Locating a target Fermi velocity within a set of crystals of space group C2/m

We sought which of 15 crystals of space group C2/m has a Fermi velocity of 2.698 ×10⁵ m/s, within 0.300 ×10⁵ m/s, calculating the Fermi velocity one candidate at a time with r2SCAN in VASP 6.6.1. Table entries below give the mean nearest-neighbour distance of each candidate as known from earlier calculations.

```
candidate	mean nearest-neighbour distance (Å)
Al2WMo	2.69
Ta2Cl	2.62
InSb	3.22
Cu3Pt	2.56
Hf2SiGe	2.70
GaAuTe2	2.89
RhRu	2.64
HfNbRe2	2.74
AlNi	2.44
InAgSn2	3.02
CoSi	2.31
MnFe3	2.42
CuAg	2.58
TiMo	2.60
Ta2I	2.73
```

Earlier results for crystals of space group C2/m show that those with a larger mean nearest-neighbour distance mostly have a higher Fermi velocity. This guides the choice among the candidates.

The search starts with Ta2Cl, which yields a Fermi velocity of 4.146 ×10⁵ m/s. Being too high, this led us to a candidate with a smaller mean nearest-neighbour distance, namely Cu3Pt (2.56 Å), for which the calculation gives 7.187 ×10⁵ m/s. The result for Cu3Pt runs counter to the rule of thumb and lies further from the target, so the mean nearest-neighbour distance does not settle the matter by itself. With the result above the target, we turned to CoSi, whose mean nearest-neighbour distance of 2.31 Å is smaller, and found 2.327 ×10⁵ m/s. A linear estimate from the last two results places the target near a mean nearest-neighbour distance of 2.33 Å. The closest remaining candidate is MnFe3, with 2.42 Å. It gives 2.835 ×10⁵ m/s. With this result, the search has found the crystal it was looking for, after four runs.